This section looks for an elastic constant C11 of 170 GPa, to within 5 GPa, among 13 crystals that contain magnesium. The elastic constant C11 of each candidate is computed separately with PBEsol in VASP 6.6.1.

Values of the formation energy for all candidates were available from earlier calculations and are collected below.

| candidate | structure | formation energy (eV/atom) |
|---|---|---|
| MgAgF3 | cubic perovskite | -2.463 |
| MgZnCd2O4 | P-4m2 | -1.533 |
| Mg3Al2O6 | R3m | -2.837 |
| CaMg2BiP | P3m1 | -0.711 |
| MgSnPbTe3 | P3m1 | -0.478 |
| MgZnO2 | P-6m2 | -2.099 |
| MgSnSe2 | P-6m2 | -0.676 |
| MgZnPI | P3m1 | -0.446 |
| MgS | zinc blende | -1.413 |
| Mg4SiGeO8 | P3m1 | -2.627 |
| Mg2GaCuSe4 | I-42m | -0.810 |
| MgHg4S5 | I-4m2 | -0.418 |
| MgHfAs2 | I-42d | -0.426 |

The choice is guided by earlier results for crystals that contain magnesium, in which a higher formation energy mostly coincides with a lower elastic constant C11.

We start with MgSnSe2, which gives 60 GPa. This lies below the target. With its lower formation energy of -2.463 eV/atom, MgAgF3 is calculated next and gives 163 GPa. From a straight line through the two latest results, the target corresponds to a formation energy of roughly -2.584 eV/atom. Among the remaining crystals, Mg4SiGeO8 (-2.627 eV/atom) is closest. Its result is 174 GPa. This crystal satisfies the tolerance and is the one looked for, and the search concludes after three runs.